### Finding the biaxial strain in the plane normal to [001] that gives CdS (zinc blende) a chosen energy above the undeformed crystal

For CdS (zinc blende), I searched for the biaxial strain in the plane normal to [001] that gives an energy above the undeformed crystal of 5.0 meV/atom within 0.3 meV/atom, using calculations with r2SCAN in the unnamed plane-wave code. The settings available to me were -3, -2.5, -2, -1 and -0.5 %, and no others.

I began with a run at -2 %, which gave 3.1 meV/atom. The value so far was too low. Since the energy rises as the crystal is deformed further, I moved to -2.5 %, which gave 4.9 meV/atom. Since this lies within the tolerance, I took it as the final result and stopped.